Finding the biaxial strain in the (100) plane at which Cs2Pb2Br3Cl3 (Cm) reaches a given band gap

At what biaxial strain in the (100) plane does the band gap of Cs2Pb2Br3Cl3 (Cm) reach 1.48 eV, to within 0.02 eV? We answer this with calculations using PBEsol in SIESTA 5.4.2. The calculations were done on structures relaxed beforehand with a separate method, LDA. The setting cannot be varied freely here, because results can be obtained at -1.6, -0.8, 0, +0.8 and +1.6 % and at no other values.

We begin at +0.8 % and obtain 1.65 eV. Because the value is too high and one point fixes no direction, we take a second point at -0.8 %, where we find 1.48 eV. This falls within the tolerance, and with it the search ends after two runs in all.